Task: find which of 11 crystals that contain lead has an elastic constant C44 of 47.15 GPa, within 2.00 GPa. The elastic constant C44 is calculated for one candidate at a time with PBEsol in VASP. Each candidate's volume per atom, as obtained in earlier calculations, is given here.

<table>
<tr><th>candidate</th><th>structure</th><th>volume per atom (Å³)</th></tr>
<tr><td>MgPbSe2</td><td>R-3m</td><td>24.34</td></tr>
<tr><td>Ag2PbAsI</td><td>P3m1</td><td>26.73</td></tr>
<tr><td>Cs2CdPbCl6</td><td>Fm-3m</td><td>31.63</td></tr>
<tr><td>PbTe</td><td>WC type</td><td>33.71</td></tr>
<tr><td>ZrHfPb2O6</td><td>R3m</td><td>14.31</td></tr>
<tr><td>Al2PbTe4</td><td>I422</td><td>30.97</td></tr>
<tr><td>HgPbSe2</td><td>P4/mmm</td><td>25.62</td></tr>
<tr><td>La3PbC</td><td>Pm-3m</td><td>27.59</td></tr>
<tr><td>SnPbO3</td><td>R-3</td><td>16.48</td></tr>
<tr><td>ZrHfPb2O6</td><td>P4/mmm</td><td>14.04</td></tr>
<tr><td>CdPbSe2</td><td>R-3m</td><td>25.25</td></tr>
</table>

Among crystals that contain lead, earlier results show that a larger volume per atom mostly goes with a lower elastic constant C44. This guides the choice of candidates.

1. Run 1: SnPbO3, giving 17.87 GPa.
2. Since the value is too low, the next candidate is ZrHfPb2O6 (P4/mmm), whose volume per atom is smaller (14.04 Å³). Result: 68.52 GPa.
3. The last two results give a linear estimate of about 15.07 Å³ for the volume per atom, so ZrHfPb2O6 (R3m), at 14.31 Å³, is next. It gives 51.23 GPa.

After three runs, the search stops with no crystal found. The results and the guiding rule place the required volume per atom between 14.31 Å³ and 16.48 Å³. None of the remaining candidates lies there, and the nearest value obtained is 51.23 GPa, for ZrHfPb2O6 (R3m).